Screening crystals that contain cadmium for a set value of density

Which of 9 crystals that contain cadmium has a density of 4.142 g/cm³, within 0.060 g/cm³? The density is calculated with PET-OMat-S in UPET 0.3.1, one candidate at a time.

Listed below is the mean atomic mass, already available, for each candidate.

\begin{tabular}{lrr}
\hline
candidate & structure & mean atomic mass (u) \\
\hline
Y3Ti5CdSi6 & P31m & 52.5 \\
Cd2SO & P4/mmm & 68.2 \\
Cd2TeS & P6\_3mc & 96.1 \\
CdPbSe2 & P3m1 & 119.4 \\
Zn2Cd2TeS3 & P3m1 & 72.4 \\
ZnCdSn2PbSe5 & Cm & 101.7 \\
Cd3PbSe4 & Amm2 & 107.5 \\
Zn3Cd3P4 & P-42m & 65.7 \\
CdAg2SiTe4 & Aem2 & 108.3 \\
\hline
\end{tabular}

Among crystals that contain cadmium, a higher mean atomic mass has mostly gone with a higher density in earlier results. The choice of candidates follows this.

The search starts with Zn3Cd3P4, which gives 5.051 g/cm³. To bring the value down, a candidate with a lower mean atomic mass is taken: Y3Ti5CdSi6, at 52.5 u. The result is 4.115 g/cm³. This crystal is the one sought, and the search ends.